Matching a wanted minimum direct gap within crystals that contain gallium

Which of 9 crystals that contain gallium has a minimum direct gap of 0.29 eV, within 0.05 eV? The minimum direct gap is calculated with MS2 in GPAW, one candidate at a time.

Earlier calculations give the volume per atom of each candidate. The table lists these values.

| candidate | structure | volume per atom (Å³) |
|---|---|---|
| GaAs | wurtzite | 22.97 |
| Be2GaN2Cl | P-6m2 | 9.96 |
| GaSb | wurtzite | 28.46 |
| GaP | wurtzite | 20.72 |
| ScAlGaN3 | I4mm | 9.85 |
| GaN | wurtzite | 11.83 |
| SrGaSiH | P3m1 | 18.83 |
| GaAlSb2 | P-4m2 | 28.87 |
| Ga3SbAs2 | I-4m2 | 24.77 |

Earlier work on crystals that contain gallium shows a trend. A larger volume per atom mostly comes with a smaller minimum direct gap. The next candidate is chosen with this in mind. The search begins with Be2GaN2Cl, which gives a minimum direct gap of 1.44 eV. The value exceeds the target. A larger volume per atom is called for. Ga3SbAs2 has 24.77 Å³ and gives 0.42 eV. The last two results suggest, on a straight line, a volume per atom of about 26.66 Å³. So GaSb comes next, with 28.46 Å³. It gives 0.31 eV. This crystal meets the target of 0.29 eV. No more candidates need testing.